Using PBEsol in VASP, we calculate the basal-plane thermal expansion coefficient at 300 K of Mg (hcp) at several values of the pressure until it reaches 19.06 ×10⁻⁶/K, within 0.20 ×10⁻⁶/K. Calculations are available only at 0, 0.5, 1 and 2 GPa, so the answer has to be chosen from among these settings.

The search opens with a run at 0 GPa, which gives 20.69 ×10⁻⁶/K. We started at one end of the available settings, and the value there is too high. Only the settings on the opposite side can help, so the next run uses 1 GPa and yields 19.04 ×10⁻⁶/K. This is within the tolerance, so the search ends here after two runs. By interpolation between the runs, the exact target of 19.06 ×10⁻⁶/K corresponds to about 0.988 GPa.